Calculations with PBEsol in VASP are used to determine the share of N replaced by P at which the volume per atom of BN (wurtzite) equals 5.897 Å³, within 0.300 Å³. Calculations are available only at the following settings: 0, 25, 50, 75 and 100 %.

The search starts at 100 %, with a result of 11.550 Å³. The first run used the extreme setting at one end of the available range, and its value was already too high. Only settings on one side of it could therefore bring the value down, and the next run used 50 %, which gave 8.615 Å³.

A straight line through the last two runs reaches the target at about 4 %. The nearest available setting is 0 %, which gives 5.885 Å³. This is within the tolerance, and the search was stopped after three runs.